Protocol: selecting one of the films that contain lutetium by its ionisation energy

Which of 12 films that contain lutetium has an ionisation energy of 5.481 eV, within 0.200 eV? I calculate the ionisation energy candidate by candidate with HSE06@PBE in GPAW. Before these calculations, I had relaxed the crystal structures with r2SCAN. Known values of the band gap, from earlier calculations, for each candidate:

```
candidate	crystal structure	film	band gap (eV)
NaLuSeS(100)	I4_1md	11.2 Å	3.3
KLuS2(11-20)	R-3m	6.0 Å	3.1
LuInO3(10-11)	R-3	9.2 Å	3.3
LuYO3(11-20)	P3m1	7.3 Å	4.3
LuAgSe2(001)	P2_12_12_1	13.4 Å	2.3
LuPO4(110)	I4_1/amd	4.8 Å	6.1
NaLuS2(11-20)	R-3m	7.7 Å	3.7
Lu2S3(0001)	R-3c	6.0 Å	3.0
LuF3(11-20)	P-3m1	7.7 Å	9.2
CsLuS2(11-20)	R-3m	5.9 Å	2.8
LuOF(0001)	R-3m	6.2 Å	6.1
LaLuO3(11-20)	P3m1	5.6 Å	4.0
```

Earlier results for films that contain lutetium show that those with a larger band gap mostly have a higher ionisation energy. I use this to guide the choice of the next candidate. I begin with LuYO3(11-20) and obtain an ionisation energy of 5.790 eV. With the result above the target, I go to a smaller band gap and calculate LaLuO3(11-20) (4.0 eV). It gives 5.328 eV. The result is close enough to 5.481 eV, so this crystal is my answer.